**Finding the biaxial strain in the (001) plane that gives BaSrHf2O6 (P4/mmm) a target volume per atom**

Search for BaSrHf2O6 (P4/mmm): at what biaxial strain in the (001) plane is the volume per atom equal to 14.48 Å³, within 0.03 Å³? Each run is a PBE calculation in GPAW. Runs are available only at -0.8, 0, +0.8 and +1.6 %.

Starting at 0 % gives 14.66 Å³. Current value: too high. It is known that stretching a crystal usually gives it more volume. That points to -0.8 %, which gives 14.48 Å³. This meets the target of 14.48 Å³. No further runs.